### A crystal with a target substitution energy among arsenic-doped crystals

Here 12 arsenic-doped crystals are screened for a substitution energy of 1.36 eV, within 0.06 eV. The substitution energy of each candidate is computed separately with SevenNet-0+D3(BJ) in SevenNet. The candidates are listed below together with their change in volume per atom. Each value is taken from earlier calculations.

| candidate | crystal structure | defect | change in volume (%) |
|---|---|---|---|
| WMoTe2S2 | P3m1 | As-doped, cell of 36 atoms | −0.6 |
| InSe | P6_3/mmc | As-doped, cell of 32 atoms | 0.6 |
| Ga2SeS | P3m1 | As-doped, cell of 32 atoms | 0.1 |
| ZrHf2Se4S2 | Cm | As-doped, cell of 27 atoms | 0.6 |
| SbTe | P-3m1 | As-doped, cell of 48 atoms | −0.7 |
| Te | C2 | As-doped, +1.5% biaxial strain in the (11-20) plane, cell of 24 atoms | −0.4 |
| WTeSe | P6_3mc | As-doped, cell of 24 atoms | 0.0 |
| MnBi2Te2Se2 | Cm | As-doped, cell of 28 atoms | −0.5 |
| ZrSnS4 | P2/m | As-doped, cell of 24 atoms | 0.0 |
| ZrHf2Se3S3 | P3m1 | As-doped, cell of 36 atoms | 1.1 |
| GaInTeSe | P3m1 | As-doped, cell of 32 atoms | −1.1 |
| Sb2TeSe2 | R3m | As-doped, cell of 35 atoms | −0.6 |

Within arsenic-doped crystals, earlier results show a trend. Those whose change in volume per atom is larger mostly have a substitution energy that is higher. This trend guides which candidate is taken next.

The search starts with As-doped MnBi2Te2Se2, which gives 0.91 eV. Being below the target, this calls for a candidate with a larger change in volume per atom. As-doped WTeSe, at 0.0 %, gives 0.81 eV. The result for As-doped WTeSe runs against the expected trend. Thus the change in volume per atom is not the only factor. Since the result is too low, As-doped InSe is chosen next for its larger change in volume per atom of 0.6 %. It yields 1.34 eV. This value is within the tolerance. The search thus ends after three runs with this crystal.